Screening crystals of three elements for a target longitudinal speed of sound

The question was which of 10 crystals of three elements had a longitudinal speed of sound of 3.2 km/s, within 0.2 km/s. The longitudinal speed of sound was calculated for one candidate at a time with r2SCAN in VASP. The table below lists the mean nearest-neighbour distance of the candidates, as obtained in earlier calculations.

| candidate | structure | mean nearest-neighbour distance (Å) |
|---|---|---|
| GaAlN2 | P-4m2 | 1.9063 |
| Cd2TeS | I-42d | 2.6314 |
| K2NiAs2 | Cmcm | 2.7284 |
| Sc3InN4 | R-3m | 2.2633 |
| K2SnCl6 | Fm-3m | 2.6842 |
| Ta2NbGe3 | P-3m1 | 2.6140 |
| MnPtSb | half-Heusler | 2.6892 |
| SrSnO3 | cubic perovskite | 2.2001 |
| ThBiTe | P4/nmm | 3.2684 |
| HfTaIr6 | Fm-3m | 2.7733 |

Among crystals of three elements, earlier results had shown that a larger mean nearest-neighbour distance was mostly accompanied by a lower longitudinal speed of sound. I used this to choose the next candidate.

The search began with HfTaIr6, which gave 5.3 km/s.

The value exceeded the target, and ThBiTe, whose mean nearest-neighbour distance of 3.2684 Å was larger, was calculated next. It gave 3.3 km/s.

The search therefore ended with this crystal, which came within the tolerance of the target.